The aim is a density of 7.56 g/cm³ (tolerance 0.03 g/cm³) for TiWTe8 (P422), to be reached by adjusting the biaxial strain in the (001) plane. All runs are carried out with GPAW at the PBEsol level. Only the settings -2.4, -1.2, 0, +1.2 and +2.4 % can be used for runs.

At 0 %, a value of 7.49 g/cm³ is obtained. A value that is too low has been obtained up to this point. Given that stretching a crystal usually lowers its density, the next run is made at -2.4 %. The result is 7.81 g/cm³.

Since the target falls between the values obtained at -2.4 % and 0 %, a run is made at -1.2 %, between them, giving 7.65 g/cm³. The search ends without a suitable setting. The neighbouring settings -1.2 % and 0 % give results on either side of the target, 7.56 g/cm³, and both lie outside the tolerance. The nearest result, 7.49 g/cm³, belongs to 0 %. Linear interpolation places the target at about -0.5 %.

A complete record of the runs, arranged in the order of execution, is given in the table below.

```
strain (%)  density (g/cm³)
0                      7.49
-2.4                   7.81
-1.2                   7.65
```